The aim is to identify the biaxial strain in the (0001) plane for which the volume per atom of Zn2BeSeS2 (P3m1) equals 19.06 Å³ to within 0.06 Å³. This is addressed by calculations with Quantum ESPRESSO 7.5 at the PBEsol+U level. Only the settings -1.5, 0, +1.5 and +3 % could be sampled in the runs.

The search is started at +3 %, which yields 19.47 Å³. Because stretching a crystal usually gives it more volume, and the current value is too high, the search was moved to +1.5 %. There, 19.07 Å³ was obtained. Since the deviation from 19.06 Å³ is within the tolerance, this setting was accepted and the search was terminated after two runs.